## Selecting a crystal by mean nearest-neighbour distance from crystals that contain antimony

Which of 15 crystals that contain antimony has a mean nearest-neighbour distance of 3.0327 Å, within 0.0300 Å? We calculate the mean nearest-neighbour distance for one candidate at a time with LDA in CP2K 2026.2. The following table gives the mean atomic mass of the candidates, known before the search.

| candidate | structure | mean atomic mass (u) |
|---|---|---|
| KNa2Sb | Heusler | 51.7 |
| In4Sb3P | P-43m | 106.9 |
| Al3SbN2 | Imm2 | 38.5 |
| Al4Sb3As | R3m | 68.5 |
| Al3SbP2 | Imm2 | 44.1 |
| Ca6BiSbN2 | Fm-3m | 59.9 |
| AlB3Sb4 | P-6m2 | 68.3 |
| In4SbAsN2 | P3m1 | 85.5 |
| Al2GaSbAs2 | P3m1 | 65.9 |
| GaAlSb2 | P3m1 | 85.1 |
| Al2Ga4SbAs2P3 | Cm | 58.1 |
| BiSb2I2Cl | Pmc2_1 | 123.6 |
| Sc2Al2GaSb5 | Imm2 | 82.2 |
| Cd2Si2Sb3I3 | Cm | 102.7 |
| Ga2SbAs | P3m1 | 84.0 |

The search draws on earlier results for crystals that contain antimony, which show that a higher mean atomic mass mostly comes with a larger mean nearest-neighbour distance.

1. We start with KNa2Sb, which gives 3.2647 Å.
2. Since the value is too high, the next choice is Al3SbN2, with a lower mean atomic mass of 38.5 u. The calculation returns 2.0292 Å.
3. From a straight line through the two latest points, the target lies at a mean atomic mass of about 49.2 u. Among the rest, Al3SbP2 with 44.1 u is closest. It returns 2.3940 Å.

This concludes the search with no crystal found. The data collected so far, together with the rule that steers the search, require mean atomic mass between 44.1 u and 51.7 u for a crystal at 3.0327 Å. None of the remaining candidates meets this condition. The closest case is that of KNa2Sb, at 3.2647 Å, and the search stops after three runs.